Among 14 crystals of space group Cmmm that contain oxygen, one with a minimum direct gap of 3.239 eV within 0.100 eV is sought. PBEsol calculations in GPAW treat one candidate at a time.

Known mean nearest-neighbour distance of the candidates, from earlier calculations:

| candidate | mean nearest-neighbour distance (Å) |
|---|---|
| ZrTiO4 | 1.9866 |
| Sr3Zr2HfO9 | 2.2297 |
| TaBiO4 | 2.0406 |
| Si3CO8 | 1.6900 |
| TiTeO4 | 2.0018 |
| Ge3SnO8 | 1.9125 |
| TaAlO4 | 1.9468 |
| SiSn3O8 | 1.9115 |
| BaSrHf2O6 | 2.2105 |
| Zr2HfPb3O9 | 2.1911 |
| Zr2HfSn3O9 | 2.1524 |
| La2YTaO7 | 2.1432 |
| BaCaZr2O6 | 2.1918 |
| HfTi2Pb3O9 | 2.0884 |

Among crystals of space group Cmmm that contain oxygen, a larger mean nearest-neighbour distance has mostly gone with a larger minimum direct gap in earlier results. The choice of the next candidate relies on this, within crystals of space group Cmmm that contain oxygen only. The search begins with TaBiO4, whose minimum direct gap comes out at 1.650 eV. Below target, so a larger mean nearest-neighbour distance is needed. Sr3Zr2HfO9, at 2.2297 Å, gives 3.671 eV. A linear estimate through the last two points gives a mean nearest-neighbour distance of about 2.1893 Å, so Zr2HfPb3O9, at 2.1911 Å, is next. It yields 2.330 eV. Linear estimate: a mean nearest-neighbour distance of about 2.2173 Å. The nearest remaining candidate, BaSrHf2O6 (2.2105 Å), gives 3.682 eV. Too high: the search moves to a smaller mean nearest-neighbour distance, choosing BaCaZr2O6 (2.1918 Å). The result is 3.264 eV. The value lies within the tolerance, so this crystal is the answer to the search.